Target: an in-plane stress of -2.7 GPa ± 0.2 GPa for AlP (zinc blende). Parameter varied: biaxial strain in the (001) plane. Method: PBEsol, SIESTA 5.4.2. No setting other than -2, -1, +1 and +2 % can be used in the runs.

An initial run at +2 % returns 2.3 GPa. The current result is too high. It is known that more stretching needs more tensile stress, so the search moves to -1 %, where the value is -1.3 GPa. A straight line through the last two runs reaches the target at about -2.2 %. The nearest available setting is -2 %, which gives -2.7 GPa. The result agrees with the target of -2.7 GPa to within the tolerance, so the search is complete after three runs.